This workflow searches 8 crystals of space group I-42m that contain arsenic for one whose Debye temperature equals 224 K to within 8 K, calculating candidates one after another with PET-OMat-S in UPET. The following table lists the known mean atomic mass of each candidate.

```
candidate    mean atomic mass (u)
Na4Zn3HgAs4                  65.7
In2CdSnAs4                   95.1
In2CdSiAs4                   83.7
In4SbAsP2                    89.7
Ga2CdSiAs4                   72.5
In4As3P                      89.4
BeAl2SiAs4                   48.8
B4AsP3                       26.4
```

The choice is guided by earlier results for crystals of space group I-42m that contain arsenic, where the Debye temperature is mostly lower when the mean atomic mass is higher. For B4AsP3, the first crystal calculated, the Debye temperature is 885 K. This is too high, so the next candidate should have a higher mean atomic mass. The choice is In2CdSnAs4, whose mean atomic mass is 95.1 u, and it gives 222 K. This crystal satisfies the target within the tolerance, which ends the search after two runs.